For Lu2S3 (Pnma), which strain along [001] under uniaxial stress gives a transverse strain of 0.245 %? A result within 0.060 % counts. We find out with PBEsol in GPAW. Keep the available settings in mind. They are -2, -1, +1 and +2 %, and nothing in between.

At +1 %, the first run gives -0.271 %.

The last value was too low. Since a crystal that is stretched in one direction usually shrinks across it, the right move is toward -1 %. The result there is 0.282 %.

That is within the tolerance, so the search stops here.